The goal is the biaxial strain in the (001) plane at which Y2Sc2InN5 (I4mm) has an in-plane stress of −6.39 GPa, to within 0.60 GPa. Runs use PBE in SIESTA 5.4.2. Only the settings -2, -1, +1 and +2 % are available for runs.

We start at +1 % and obtain 3.05 GPa. The current result is too high, and more stretching needs more tensile stress. The search therefore moves to −1 % and obtains −2.98 GPa.

A linear estimate from the last two points puts the target near −2.1 %. We run at −2 %, the closest setting, and get −6.07 GPa. This matches the target of −6.39 GPa within tolerance. The search stops after three runs.

The following table gives every run from this page in the order it was made.

| strain (%) | in-plane stress (GPa) |
|---|---|
| 1 | 3.05 |
| −1 | −2.98 |
| −2 | −6.07 |